The question here is which pressure gives K (bcc) a volume per atom of 38.766 Å³, within 2.000 Å³. We calculate the volume per atom with PET-OMAD-S, using UPET. Our runs are limited to the settings 0, 2, 4 and 6 GPa.

At 0 GPa, our first run yields 70.490 Å³. The current value is too high, and pressure lowers the volume per atom. The next setting is therefore 2 GPa. It returns 51.094 Å³. From a linear estimate based on the last two runs, we expect the target near 3.3 GPa. We run at 4 GPa, the closest available setting, and obtain 43.350 Å³. We fit a straight line to the last two runs and find the target at roughly 5.2 GPa. Running at 6 GPa, the nearest available setting, gives 38.678 Å³. The result falls within the tolerance, so no further run is needed.